This section describes a search among 11 sulfur-doped crystals for a maximum gap near the Fermi level of 1.108 eV, allowing 0.030 eV. Candidates are calculated one at a time with LDA in CP2K.

For each candidate, the distance to the site's neighbours is already known from earlier calculations, and we list it below.

| candidate | crystal structure | defect | mean distance to neighbours (Å) |
|---|---|---|---|
| Cs2AgSbBr6 | Fm-3m | S-doped, cell of 30 atoms | 2.4008 |
| Ge3N4 | Fd-3m | S-doped, cell of 28 atoms | 2.2863 |
| GeBi2Te4 | R-3m | S-doped, cell of 28 atoms | 2.7579 |
| Sb4Te3Se3 | – | S-doped, sheet, cell of 20 atoms | 2.6623 |
| GeBi4Te7 | P-3m1 | S-doped, cell of 36 atoms | 2.7704 |
| Ga3As2P | Pmm2 | S-doped, cell of 24 atoms | 2.4417 |
| GeSb2Te2Se2 | R3m | S-doped, cell of 28 atoms | 2.9218 |
| BiSeI | Pnma | S-doped, cell of 24 atoms | 2.7447 |
| AlSe | P-6m2 | S-doped, cell of 32 atoms | 2.3237 |
| Sc2Ge2Te5 | P-3m1 | S-doped, cell of 36 atoms | 2.7547 |
| AlGa4As5 | I-4 | S-doped, cell of 30 atoms | 2.4440 |

We know from earlier results that, within sulfur-doped crystals, a larger distance to the site's neighbours usually comes with a smaller maximum gap near the Fermi level, and we let this guide the choice.

Our first calculation is for S-doped GeSb2Te2Se2, and the result is 0.337 eV. This is too low, so the next candidate should have a smaller distance to the site's neighbours. We take S-doped AlSe, with a distance to the site's neighbours of 2.3237 Å, and obtain 1.081 eV. Since the result falls within the tolerance, the search ends with this crystal.